Using PBEsol in VASP, we search for the pressure that brings the transverse speed of sound of MoSi2 (I4/mmm) to 5.687 km/s, accepting any result within 0.010 km/s. The calculations can be done at 0, 5, 10 and 15 GPa and at no other settings.

Our first calculation was done at 5 GPa. It gives 5.571 km/s. The value is below the target. With only one point we cannot yet see the direction, so the next run was at 10 GPa, giving 5.653 km/s. The direction was right, but the step was too short. At 15 GPa, further along, the result is 5.727 km/s. No available setting meets the tolerance. The neighbours 10 GPa and 15 GPa bracket the target of 5.687 km/s, yet both miss it. Of the two, 10 GPa comes closest with 5.653 km/s, and interpolating linearly between them puts the target near 12.3 GPa.